The task in this entry is to find the biaxial strain in the (0001) plane at which the mean nearest-neighbour distance of V2WMoS8 (P-6m2) comes to 2.350 Å, with a tolerance of 0.001 Å. I use PBE+D3(BJ) in VASP 6.6.1. Only the settings -3, -2, -1 and 0 % are open to calculation.

The first run, at 0 %, gives 2.371 Å. The value so far is too high. Since stretching a crystal usually moves its atoms apart, I move to -2 %, which gives 2.357 Å. A straight line through the last two runs reaches the target at about -3.0 %. The nearest setting available is -3 %, which gives 2.350 Å. This result lies close enough to 2.350 Å, and the search ends after three runs.